### Which biaxial strain in the plane normal to [001] brings Ta (bcc) to the desired pressure

Using LDA in the unnamed plane-wave code, I searched for the biaxial strain in the plane normal to [001] at which the pressure of Ta (bcc) equals -0.9 GPa, within a tolerance of 0.3 GPa. Only the settings -3, -2, -1.5, -1, -0.5, +0.5, +1, +1.5, +2 and +2.5 % can be run, and no values in between.

The starting point was -2 %, where the result was 3.9 GPa. With the result too high, I relied on the fact that stretching a crystal lowers the pressure in it. That points towards -1 %, which gave 1.9 GPa. On a straight line through the two latest runs, the target falls at about +0.40 %. The run at +0.5 %, the closest available, gave -0.9 GPa. As this is within the tolerance, no further runs were needed. The search took three runs in total.

The runs described above are listed below in the order in which they were made.

```
strain (%)  pressure (GPa)
-2                     3.9
-1                     1.9
0.5                   -0.9
```